Determination of the pressure that sets the mean nearest-neighbour distance of NbSbO4 (Cmmm)

The aim is to find the pressure at which NbSbO4 (Cmmm) has a mean nearest-neighbour distance of 2.012 Å, within 0.001 Å. The mean nearest-neighbour distance is calculated with r2SCAN in the unnamed code. The available settings are restricted to 0, 4, 8 and 12 GPa.

A first calculation at 0 GPa gives 2.032 Å. The current value is too high. Since pressure usually brings the atoms closer together, the next run moves to 4 GPa, which gives 2.021 Å. A straight line through the two latest results gives about 7.3 GPa. The nearest setting that can be used is 8 GPa. It gives 2.012 Å. This meets the target of 2.012 Å within the tolerance, and the search is complete after three runs.

The table below lists all runs described above in the order in which they were carried out.

<table>
<tr><th>pressure (GPa)</th><th>mean nearest-neighbour distance (Å)</th></tr>
<tr><td>0</td><td>2.032</td></tr>
<tr><td>4</td><td>2.021</td></tr>
<tr><td>8</td><td>2.012</td></tr>
</table>